**Search for a given bulk modulus among crystals that contain tantalum**

Calculations with PET-OMAD-S in UPET, done one candidate at a time, are used to find which of 13 crystals that contain tantalum has a bulk modulus of 250.8 GPa within 5.0 GPa.

Earlier calculations give the formation energy of each candidate, as listed below.

| candidate | structure | formation energy (eV/atom) |
|---|---|---|
| Ta2NbMoC4 | Cm | -0.484 |
| Ta3Nb | P2/m | 0.000 |
| Ta3Nb3PN5 | C2 | -1.097 |
| TiTaRe2 | Pmmm | -0.249 |
| ZrTaV4 | Cm | -0.012 |
| TiTaAl8 | P2/m | -0.088 |
| Ta2AlGe | Immm | -0.155 |
| TaNbAs2 | Pm | -0.008 |
| Ta2Nb4N3 | C2/m | -1.081 |
| Ta2Si | I4/mcm | -0.606 |
| TaNbB2 | P4/mmm | -0.612 |
| HfTa2NbC4 | P2/m | -0.790 |
| TiTaW2 | P4/mmm | 0.001 |

Among crystals that contain tantalum, a higher formation energy has mostly gone with a lower bulk modulus in earlier results, and the search uses this to choose.

TiTaW2 comes first. Its bulk modulus is 205.6 GPa. With the result too low, TiTaRe2 is chosen for its lower formation energy of -0.249 eV/atom. It returns 247.8 GPa. That value meets the target of 250.8 GPa, so this crystal is the one looked for.